**Target lattice parameter a of La2LuAl3O9 (Cmmm): search over pressure**

For La2LuAl3O9 (Cmmm), the pressure is to be found at which the lattice parameter a equals 5.2371 Å to within 0.0030 Å. The question is answered by calculations with PET-MAD-S 1.6, using UPET. No settings other than 0, 2.5, 5 and 7.5 GPa were considered in the calculations.

The search is started at 0 GPa, where 5.2984 Å is obtained. The next run used 2.5 GPa, which gave 5.2771 Å. This setting was chosen on the side indicated by physics, since pressure usually shortens the lattice parameters and the preceding value was too high. The target is estimated at about 7.2 GPa by a straight line through the two latest runs. The nearest setting that can be used is 7.5 GPa, and it gives 5.2379 Å. The deviation from the target is within the tolerance. The search was therefore closed.

The following table lists every run described above, in the order of execution.

```
pressure (GPa),a (Å)
0,5.2984
2.5,5.2771
7.5,5.2379
```